## Finding a crystal with a given surface energy among films that contain indium

We had 15 films that contain indium and wanted one with a surface energy of 0.44 J/m², give or take 0.05 J/m². Each candidate took its own PET-OMat-S+D3(BJ) calculation in UPET, one after the other.

Here is the mean nearest-neighbour distance for each candidate, as known from earlier calculations.

```
candidate            crystal structure    film  mean nearest-neighbour distance (Å)
Al3In2AsP4(11-20)                  R3m   6.0 Å                               2.3892
Ga2In3Sb2As3(11-20)                R3m   4.4 Å                               2.5721
Ga4InSbAs4(11-20)                  R3m   6.2 Å                               2.5022
GaInAsP(010)                        Cm   4.1 Å                               2.3989
ScAl2InN4(11-20)                  P3m1   8.3 Å                               1.9376
GaInBiAs(11-20)                    R3m   4.5 Å                               2.5698
In3SbP2(11-20)                    P3m1   6.6 Å                               2.6034
GaInSbAs(11-20)                    R3m   8.6 Å                               2.5557
Y2Sc2InN5(100)                    C2/m  18.8 Å                               2.2278
InAgSe2(110)                     I-42d   6.4 Å                               2.5736
GaIn2P3(100)                     I-4m2   6.1 Å                               2.4617
Al2InP3(100)                     I-4m2   7.9 Å                               2.3761
GaIn4AsP4(010)                      Cm   8.2 Å                               2.4799
AlInP2(010)                     Pmc2_1  13.8 Å                               2.4114
Sc4InN5(110)                    I4/mmm   9.1 Å                               2.1976
```

The choice was guided by earlier results for films that contain indium, where those with a larger mean nearest-neighbour distance mostly had a lower surface energy.

1. The first candidate was Ga4InSbAs4(11-20), and its surface energy came out as 0.72 J/m².
2. That was too high, so the next crystal had a larger mean nearest-neighbour distance. It was InAgSe2(110), with 2.5736 Å, and it gave 0.46 J/m².

That matched the target of 0.44 J/m², and the search ended after two runs.